At which biaxial strain in the (100) plane does the density of La4Ni3O8 (I4/mmm) come to 6.70 g/cm³, to within 0.01 g/cm³? This is answered here by MACE-MPA-0 calculations using MACE. The available settings are restricted to -1, 0, +1 and +2 %.

The search is begun at 0 %, where 6.62 g/cm³ is found. So far the value is too low. It is known that stretching a crystal usually lowers its density, and the search is therefore moved to -1 %, where 6.70 g/cm³ results. With this result inside the tolerance, the search is complete after two runs.